This search goes through 9 crystals of the NiAs type looking for a density of states near the Fermi level of 0.36 states/eV per atom (tolerance 0.03 states/eV per atom). Each candidate is calculated on its own, using MS2 in GPAW. The crystal structures were relaxed beforehand with PBE. The candidates with their known mean atomic mass:

| candidate | mean atomic mass (u) |
|---|---|
| ZnTe | 96.5 |
| PdSe | 92.7 |
| VP | 41.0 |
| FeS | 44.0 |
| FeSe | 67.4 |
| HfN | 96.2 |
| CdTe | 120.0 |
| FeTe | 91.7 |
| CrTe | 89.8 |

Earlier work on crystals of the NiAs type suggests a rule of thumb: where the mean atomic mass is higher, the density of states near the Fermi level is mostly lower. We follow it here.

First candidate: HfN, with a density of states near the Fermi level of 0.26 states/eV per atom. That falls short. Trying a lower mean atomic mass with CrTe (89.8 u) gives 1.22 states/eV per atom. Too high, so we chose PdSe, with a higher mean atomic mass of 92.7 u. It gives 0.47 states/eV per atom. Stopping the search for now, with the target of 0.36 states/eV per atom not reached. Based on the rule behind the search and the results in hand, the crystal would need a mean atomic mass in the range 92.7 u to 96.2 u, and none of the remaining candidates is in that range. The closest value came from HfN: 0.26 states/eV per atom.